Finding a crystal of the right density of states near the Fermi level among crystals of space group P-3m1

We search 10 crystals of space group P-3m1 for a density of states near the Fermi level of 0.563 states/eV per atom, within 0.020 states/eV per atom, calculating one candidate at a time with LAK in VASP.

Each candidate has already had its volume per atom calculated, and these earlier results are summarised below.

| candidate | volume per atom (Å³) |
|---|---|
| Al3Pt2 | 16.14 |
| Zr2HfN3 | 12.19 |
| Al6Ni2Ru | 15.82 |
| Be2PbP2 | 17.64 |
| TaMo3N4 | 10.50 |
| CrWMo2N4 | 9.85 |
| Al3Ni2Rh | 12.69 |
| SrAl2Ge2 | 23.75 |
| HfNb2C3 | 11.99 |
| TaMoC2 | 11.37 |

Since earlier results for crystals of space group P-3m1 show that a larger volume per atom mostly comes with a lower density of states near the Fermi level, we choose the next candidate with this in mind. The first candidate is Al6Ni2Ru, whose density of states near the Fermi level comes out at 0.489 states/eV per atom. That is too low, so the next candidate should have a smaller volume per atom: Al3Ni2Rh, with 12.69 Å³, which gives 0.574 states/eV per atom. We have therefore found the crystal in question and can stop here.